# Comparing crystals of space group Cmmm that contain nitrogen against a target transverse speed of sound

Among 14 crystals of space group Cmmm that contain nitrogen, we look for one with a transverse speed of sound of 4.867 km/s, within 0.090 km/s, calculating each candidate separately with PET-OMat-S in UPET. The candidates and their known values of the mean atomic mass are given below.

| candidate | mean atomic mass (u) |
|---|---|
| ZrHf2VN4 | 69.40 |
| Zr3VN4 | 47.58 |
| Y3HfN4 | 62.65 |
| ZrHf3N4 | 85.34 |
| Hf4CN | 123.33 |
| Hf2TiVN4 | 63.98 |
| Mn2Fe2N | 47.11 |
| Hf3MoN4 | 85.93 |
| Sc3AlN4 | 27.23 |
| ZrTi2N3 | 38.16 |
| Cd2Co2N | 71.34 |
| ZrMo3N4 | 54.39 |
| Sc2AlInN4 | 35.97 |
| HfTi2N | 72.06 |

Earlier results for crystals of space group Cmmm that contain nitrogen show that those with a higher mean atomic mass mostly have a lower transverse speed of sound. This guides the choice of candidates.

For Y3HfN4, the first candidate, the calculated transverse speed of sound is 4.205 km/s.

The value falls short of the target, so the next choice is Mn2Fe2N, whose mean atomic mass is lower at 47.11 u. Its result is 3.127 km/s.

Contrary to the rule of thumb, Mn2Fe2N took the value further from the target. The mean atomic mass is clearly not all that counts, and the search continues. To bring the value up, the search moves to a lower mean atomic mass. With 27.23 u, Sc3AlN4 is chosen, and it gives 5.886 km/s.

A linear estimate from the last two results places the target near a mean atomic mass of 34.57 u. The closest remaining candidate is Sc2AlInN4 (35.97 u), which yields 4.963 km/s.

Next comes ZrTi2N3, whose mean atomic mass of 38.16 u is closest to the linear estimate of 36.88 u. Its result is 4.804 km/s.

This is the crystal that was sought, and no further candidates need to be checked.